We wish to know the strain along [001] under uniaxial stress at which the density of Ti2Ta2NbVC6 (Amm2) comes to 8.878 g/cm³, give or take 0.020 g/cm³. Calculations with r2SCAN, carried out in GPAW, will settle the question. We are restricted to the settings -4.5, -3, -1.5 and 0 %, since runs are possible at these and at no others.

At -4.5 % the calculation gives 9.101 g/cm³. Our value is too high at this stage. Since stretching a crystal usually lowers its density, the next setting to try is -1.5 %, and it gives 8.927 g/cm³. From a linear estimate, about -0.7 % should hit the target. The closest available setting is 0 %, and its result is 8.843 g/cm³. Between -1.5 % and 0 % there are no further settings, and although their results straddle 8.878 g/cm³, neither is close enough. We report 0 % as the closest, at 8.843 g/cm³. Drawing a straight line between the two results, the target would be met at about -0.6 %.